## LiC (Immm): mean nearest-neighbour distance against pressure

Which pressure gives LiC (Immm) a mean nearest-neighbour distance of 1.707 Å, within 0.003 Å? This is found by calculation, with PBE+D3 in SIESTA 5.4.2. Calculations are limited to 0, 2, 4 and 8 GPa.

Starting at 8 GPa, the value comes out at 1.687 Å.
The value so far is too low. Since pressure usually brings the atoms closer together, the next setting is 2 GPa, on the side this points to. It gives 1.722 Å.
A straight line through the two latest points meets the target at roughly 4.6 GPa. Next is 4 GPa, the nearest available, giving 1.709 Å.
This lies close enough to the target of 1.707 Å, and the search stops after three runs.